Selecting from crystals that contain gallium by band gap

The task is to find, among 9 crystals that contain gallium, a crystal whose band gap is 1.03 eV to within 0.07 eV. Candidates are computed one by one with PBE in Quantum ESPRESSO 7.5. Before these calculations, the structures were relaxed using PBEsol, which is not the method used for the values here. The mean atomic mass is already known for every candidate and is listed below.

| candidate | structure | mean atomic mass (u) |
|---|---|---|
| AlGaAsP | Pm | 51 |
| Ga2AsP | P-4m2 | 61 |
| GaIn2As3 | Cm | 87 |
| Ga3InAs4 | Cm | 78 |
| AlGa2As3 | Imm2 | 65 |
| GaInC3N6 | R3c | 28 |
| ScGa2InN4 | Pm | 44 |
| GaIn2As3 | Cc | 87 |
| Al3Ga4InP8 | Pm | 45 |

The choice is guided by what earlier results show for crystals that contain gallium, namely that a higher mean atomic mass mostly comes with a smaller band gap.

The search begins with ScGa2InN4, which gives 1.63 eV. The value exceeds the target, so we turn to a crystal with a higher mean atomic mass. For Ga2AsP, at 61 u, the result is 1.12 eV. A straight line through the last two results puts the target at a mean atomic mass of about 64 u. Of the candidates left, AlGa2As3 comes nearest (65 u), and it gives 0.88 eV. The search ends without a match. On the results so far and the rule guiding the search, the crystal sought should have a mean atomic mass between 61 u and 65 u, yet none of the untried candidates falls in that range. The closest result was that of Ga2AsP, at 1.12 eV.